Searching among crystals that contain vanadium for a target density

Among 13 crystals that contain vanadium, the aim is to find one with a density of 4.79 g/cm³, within 0.20 g/cm³, calculating one candidate at a time with PBEsol in VASP.

For all candidates, the known mean atomic mass is given in the following table.

| candidate | mean atomic mass (u) |
|---|---|
| NdVO3 (cubic perovskite) | 48.6 |
| Nb4VC5 (R-3m) | 48.3 |
| VW (I4_1/amd) | 117.4 |
| NbVN (P3m1) | 52.6 |
| LuYV2O8 (I-4) | 41.1 |
| VCrCN (Cm) | 32.2 |
| V3Pt (Pm-3n) | 87.0 |
| V3MoO8 (C2/m) | 31.4 |
| NbV2WS8 (Imm2) | 52.9 |
| Zr2VWN4 (Cm) | 59.2 |
| VPO4 (Cmmm) | 24.3 |
| VAlCo2 (P4/mmm) | 48.9 |
| TaV2 (cubic Laves) | 94.3 |

Earlier results for crystals that contain vanadium show that those with a higher mean atomic mass mostly have a higher density. This guides the choice among the candidates.

1. With LuYV2O8 as the first candidate, the result is 5.98 g/cm³.
2. To bring the value down, the next candidate is V3MoO8, whose mean atomic mass is lower at 31.4 u. The result is 5.21 g/cm³.
3. Linear estimation from the last two results gives a mean atomic mass of about 26.1 u. Of the remaining crystals, VPO4, at 24.3 u, lies nearest, and it yields 4.70 g/cm³.

The tolerance is satisfied, which identifies this crystal as the one the search was looking for.